**A survey of crystals of space group Pmmm for a chosen density of states near the Fermi level**

Our goal is a density of states near the Fermi level of 0.796 states/eV per atom, within 0.040 states/eV per atom, and the candidates are 16 crystals of space group Pmmm. Each is calculated separately with PBEsol using VASP 6.6.1.

Each candidate's volume per atom is available from earlier calculations, and the table that follows sets these values side by side.

\begin{tabular}{lr}
\hline
candidate & volume per atom (Å³) \\
\hline
Mn2Ni3Pt3 & 12.7 \\
Zn2GaInNi4 & 12.5 \\
Fe2Ni3Pt3 & 12.6 \\
InBi3N4 & 15.6 \\
Co4PdPt3 & 12.9 \\
Re7W & 14.8 \\
FeCoPdRu & 12.4 \\
Fe2Ni5Pd & 11.2 \\
Ru3W & 14.0 \\
ZrHfSi2 & 17.3 \\
HfTi2NbSi4 & 15.2 \\
LiLaCdSb2 & 25.2 \\
RbLaSi4 & 25.9 \\
AlCo2Rh & 11.8 \\
ZrTa2NbSi4 & 15.9 \\
Lu2CoRhC2 & 14.4 \\
\hline
\end{tabular}

Since earlier results for crystals of space group Pmmm show that a larger volume per atom mostly goes with a lower density of states near the Fermi level, the volume per atom of each candidate serves as a guide in choosing which one to try. Our first calculation is for HfTi2NbSi4, and it returns a density of states near the Fermi level of 0.569 states/eV per atom. That result is too low, so a crystal with a smaller volume per atom comes next: Zn2GaInNi4, whose volume per atom is 12.5 Å³. It gives 0.544 states/eV per atom. The calculation for Zn2GaInNi4 goes against the rule of thumb, since the result moved away from the target. Other factors besides the volume per atom matter, but we continue the search. Because the last value is too low, the next candidate should have a smaller volume per atom. Fe2Ni5Pd, at 11.2 Å³, is chosen and yields 0.769 states/eV per atom. With that, the search is over, since this crystal matches the target within the tolerance after three runs.